At which strain along [010] under uniaxial stress does the density of Hf5N5O2 (C2/m) reach 12.030 g/cm³, within 0.007 g/cm³? Calculations with r2SCAN in VASP should answer this. Calculations can be done at -1.5, -1, -0.5 and 0 % and at no other setting.

At 0 %, the result is 11.982 g/cm³.
So far the result is too low. We know that stretching a crystal usually lowers its density. That points to −0.5 %, which gives 12.016 g/cm³.
The direction is right but the step was too short. Going further, to −1.5 %, gives 12.086 g/cm³.
The results at −1.5 % and −0.5 % lie on either side of the target. A run at −1 %, between the two, gives 12.051 g/cm³.
This search comes up empty. The results for −1 % and −0.5 %, which are next to each other, bracket 12.030 g/cm³, but neither is within the tolerance. −0.5 % gets closest, at 12.016 g/cm³. A straight line between them crosses the target at roughly −0.70 %.